The task is to find, among 14 crystals of three elements, a crystal whose mean nearest-neighbour distance is 3.388 Å to within 0.060 Å. I run r2SCAN calculations in the unnamed plane-wave code for one candidate after another. As a guide, here is the known mean atomic mass of each candidate.

| candidate | structure | mean atomic mass (u) |
|---|---|---|
| Ti2MoGe2 | P4/mbm | 67.39 |
| La4MgZn3 | Im-3m | 97.01 |
| TiTaC2 | I4_1/amd | 63.21 |
| Al3Ga4Sb7 | R3m | 86.58 |
| RbPbI3 | cubic perovskite | 134.67 |
| ReMoO6 | P6/mmm | 47.27 |
| Ti5NbO10 | Amm2 | 30.76 |
| ZrCdO3 | R-3 | 50.33 |
| In2ICl | P4/mmm | 98.00 |
| Ti2CdSi | I4/mmm | 59.06 |
| Lu2Y2O | P4/mmm | 108.75 |
| V6GeSn | Pm-3 | 62.12 |
| Sc2BC2 | I4/mmm | 24.95 |
| VSbO4 | I-4m2 | 39.45 |

Within crystals of three elements, the earlier data show that a higher mean atomic mass usually means a larger mean nearest-neighbour distance. This guides which crystal I look at next.

My first calculation is for Al3Ga4Sb7, and it gives 2.660 Å. Since the value is too low, I choose a crystal with a higher mean atomic mass, namely RbPbI3 at 134.67 u. Its result is 3.430 Å. That matches the target of 3.388 Å, and I stop after two runs.